Which of the crystals of space group Imma has the wanted density?

I have 9 crystals of space group Imma to choose from and want one with a density of 4.5 g/cm³, within 0.3 g/cm³. The density is calculated with r2SCAN in GPAW 26.7.0, candidate by candidate. The following list shows the mean atomic mass of all candidates, which is available before the search begins.

| candidate | mean atomic mass (u) |
|---|---|
| LaFeCo | 85 |
| GaInAs2 | 84 |
| GeSnTe2 | 112 |
| AlCuIr | 94 |
| TaW | 182 |
| ZnSnO2 | 54 |
| Al2CdS2O2 | 37 |
| ZrTiSe4 | 76 |
| ScFeCo | 53 |

Earlier results on crystals of space group Imma link a higher mean atomic mass to a higher density in most cases, and I rely on that when picking candidates.

My first calculation is for GeSnTe2, and it gives 6.3 g/cm³.

Too high, so the next candidate should have a lower mean atomic mass. I pick LaFeCo, with 85 u, which gives 8.1 g/cm³.

For LaFeCo the result went against the rule of thumb and away from the target. This tells me that more than the mean atomic mass matters, and I go on with the search. To bring the value down, I go to a crystal with a lower mean atomic mass: ScFeCo (53 u). It gives 6.2 g/cm³.

That is too high, so I turn to a crystal with a lower mean atomic mass: Al2CdS2O2, whose mean atomic mass is 37 u. It gives 4.4 g/cm³.

This candidate is the one I wanted, found after four runs.